Worked exercise: searching crystals that contain zinc for a given density

Calculations with LDA in VASP 6.6.1, one candidate at a time, are used to find which of 12 crystals that contain zinc has a density of 4.36 g/cm³, within 0.20 g/cm³. The table below lists the candidates with their mean atomic mass, which is already known.

```
candidate           mean atomic mass (u)
Sc2ZnO4 (spinel)                      31
ZnO (P4_2/mnm)                        41
NaZnCO3F (P-6m2)                      24
Mg2ZnCu3 (R-3m)                       51
KZnCO3F (P-6m2)                       26
RbZnCO3F (P-6m2)                      33
Mn6ZnGeC2 (P4/mmm)                    49
Zn4TeO7 (F-43m)                       42
MgZn2CdO4 (P4/mmm)                    41
MgZnCd4Se5S (Pm)                      81
Zr4ZnPt (C2/m)                       104
Zn2Si2SbAs3 (C2)                      67
```

Among crystals that contain zinc, a higher mean atomic mass mostly goes with a higher density, according to earlier results. This helps us choose the next candidate.

We start with Mn6ZnGeC2. The calculation gives 7.90 g/cm³. Since the value is too high, we look for a lower mean atomic mass. NaZnCO3F, at 24 u, gives 3.70 g/cm³. A straight line through the last two results puts the target at a mean atomic mass of about 28 u. Of the remaining crystals, KZnCO3F comes nearest (26 u), and it gives 3.68 g/cm³. The value for KZnCO3F is further from the target than before. This shows that the mean atomic mass alone does not fix the result, and the search continues. Since the value is too low, we look for a higher mean atomic mass. RbZnCO3F, at 33 u, gives 4.32 g/cm³. That matches the target of 4.36 g/cm³, and the search is complete.